From 10 crystals of three elements, a crystal with a minimum direct gap of 2.55 eV, within 0.08 eV, was sought. Each candidate was calculated individually with PBE in Quantum ESPRESSO.

The mean nearest-neighbour distance of each candidate, known from earlier calculations, is listed below.

```
candidate     structure  mean nearest-neighbour distance (Å)
CaPtF6              R-3                                2.001
HfTiO4           I4_1md                                1.983
ScIn2N3           P-3m1                                2.305
KClO3               R3m                                1.789
CuBF4              Cmcm                                1.499
Li2ZrO3            C2/c                                2.082
ZnHF       half-Heusler                                2.147
YAlO3          P6_3/mmc                                1.949
Sc3InN4           P-43m                                2.121
LiAgF2           P4/mmm                                2.377
```

Earlier results for crystals of three elements had shown a tendency for those with a larger mean nearest-neighbour distance to have a smaller minimum direct gap, and the search made use of this.

For LiAgF2, the first crystal calculated, the result was 2.01 eV.

The value was below the target. A crystal with a smaller mean nearest-neighbour distance, ScIn2N3 at 2.305 Å, was calculated next and yielded 1.04 eV.

The result for ScIn2N3 moved away from the target, against the rule of thumb, so the mean nearest-neighbour distance did not determine the outcome by itself. The search continued. As the last result was too low, the search moved to a smaller mean nearest-neighbour distance and took CaPtF6 (2.001 Å), giving 2.54 eV.

With this result, the crystal that was looked for had been found.